The goal was to identify which of 11 films that contain magnesium has an ionisation energy of 4.9 eV to within 0.1 eV. For this purpose, the ionisation energy was calculated with LAK in VASP 6.6.1, one candidate after another. The geometries underlying these results were relaxed with PBEsol in a preceding step. Values of the band gap for all candidates are available from earlier calculations and are listed below.

| candidate | crystal structure | film | band gap (eV) |
|---|---|---|---|
| MgTe(10-10) | wurtzite | 7.9 Å | 3.2 |
| Mg2AsCl(11-20) | R3m | 10.9 Å | 1.4 |
| Mg3ZnSnO5(100) | – | 9 Å, Sn at the surface | 1.1 |
| Mg3ZnSn2O6(100) | – | 13 Å, Sn at the surface | 2.1 |
| MgTiBi2O6(11-20) | R-3 | 11.3 Å | 2.4 |
| Mg3P2(11-20) | P-3m1 | 6.2 Å | 1.3 |
| MgZnNF(11-20) | P-6m2 | 7.0 Å | 1.7 |
| MgZnGe3O8(100) | – | 10 Å, Zn at the surface | 3.9 |
| MgPbO2(100) | P4/nmm | 4.0 Å | 2.0 |
| MgGeN2(11-20) | P3m1 | 9.6 Å | 1.4 |
| Mg2TeSe(11-20) | – | 9 Å, Se at the surface | 3.5 |

Among films that contain magnesium, earlier results indicate that a larger band gap is mostly accompanied by a higher ionisation energy. This relation was used to select the next candidate. We began with Mg3ZnSn2O6(100), for which the calculation yields 5.1 eV. The value exceeds the target, and we therefore selected MgPbO2(100), whose band gap of 2.0 eV is smaller. Its calculation gives 4.9 eV. This candidate is accordingly the crystal in question, which brought the search to an end.